The band gap across crystals of space group R32 and the search for a target value

Which of 10 crystals of space group R32 reaches a band gap of 4.3 eV within 0.2 eV? We answer this by calculating each candidate in turn with r2SCAN in VASP. Before these calculations, we relax the crystal structures with PBE. We start from the mean atomic mass, which the table gives for each candidate.

| candidate | mean atomic mass (u) |
|---|---|
| MgSiO3 | 20.08 |
| Mn6TeSe5 | 71.01 |
| Sr2Au3Sb3O8 | 78.71 |
| LaLuAl2O6 | 46.38 |
| LaScAl2O6 | 33.38 |
| Al2GaInO6 | 33.45 |
| BaAl2PbO6 | 49.45 |
| SnPbO3 | 74.78 |
| SrSc2NbO6 | 36.64 |
| Mn2FeTe3 | 91.42 |

Earlier results for crystals of space group R32 show that those with a higher mean atomic mass mostly have a smaller band gap. This guides the choice of candidates.

The first candidate is BaAl2PbO6, and its band gap comes out as 0.0 eV. The value falls short, so we move to LaScAl2O6, with a lower mean atomic mass of 33.38 u. It returns 4.2 eV. The search ends with LaScAl2O6, at 4.2 eV, after two runs.